Matching a required change in volume per atom among indium-doped crystals that contain germanium

Among 15 indium-doped crystals that contain germanium, which one reaches a change in volume per atom of 1.90 % within 0.20 %? PBE calculations in Quantum ESPRESSO test one candidate at a time. The table gives the distance to the site's neighbours of the candidates, known from earlier calculations.

| candidate | crystal structure | defect | mean distance to neighbours (Å) |
|---|---|---|---|
| Si2GeN4 | P1 | In-doped, cell of 28 atoms | 2.052 |
| Si2GeSnO8 | Pmmm | In-doped, cell of 48 atoms | 2.064 |
| Si13Ge3 | Cm | In-doped, cell of 32 atoms | 2.554 |
| SiGe3O8 | Cmmm | In-doped, cell of 48 atoms | 2.086 |
| PdIrGe | P4/nmm | In-doped, cell of 24 atoms | 2.555 |
| Ge | P4_32_12 | In-doped, cell of 24 atoms | 2.729 |
| HfGeSn2N4 | Cm | In-doped, cell of 32 atoms | 2.152 |
| SiGe | zinc blende | In-doped, cell of 54 atoms | 2.578 |
| GeSiC2 | R3m | In-doped, cell of 28 atoms | 2.208 |
| Ge2SiN4 | Cc | In-doped, cell of 28 atoms | 2.094 |
| LaAl2Ge2 | P-3m1 | In-doped, cell of 30 atoms | 2.704 |
| Si3GeO8 | Cmmm | In-doped, cell of 24 atoms | 2.071 |
| HfGeO4 | Cmmm | In-doped, cell of 24 atoms | 2.177 |
| SiGeSn2 | R3m | In-doped, cell of 28 atoms | 2.727 |
| CaLi4CdGe2 | R-3m | In-doped, cell of 32 atoms | 3.015 |

The search is guided by a trend seen in earlier results for indium-doped crystals that contain germanium: where the distance to the site's neighbours is larger, the change in volume per atom is mostly smaller.

1. For the first candidate, In-doped Si2GeN4, the change in volume per atom comes out as 3.11 %.
2. Since the value lies above the target, In-doped GeSiC2 is chosen next for its larger distance to the site's neighbours of 2.208 Å. It yields 3.03 %.
3. The value is too high. With a larger distance to the site's neighbours of 2.554 Å, In-doped Si13Ge3 is next and gives 1.89 %.

Its result meets the target of 1.90 % within the tolerance, and the search among the crystals ends.